Calculations with PBEsol in Quantum ESPRESSO are used to find the biaxial strain in the (001) plane that brings the mean nearest-neighbour distance of Ti3Nb2N5 (Immm) to 2.101 Å, within 0.001 Å. Calculations can be done at -1, 0, +1 and +2 % and at no other setting.

At +1 %, the first run gives 2.118 Å. It is known that stretching a crystal usually moves its atoms apart. With the current value too high, the search continues at 0 %, which yields 2.109 Å.

The last two runs, joined by a straight line, point to about -0.9 %. At -1 %, the nearest setting available, the result is 2.101 Å. This agrees with 2.101 Å to within the tolerance, and the search is complete.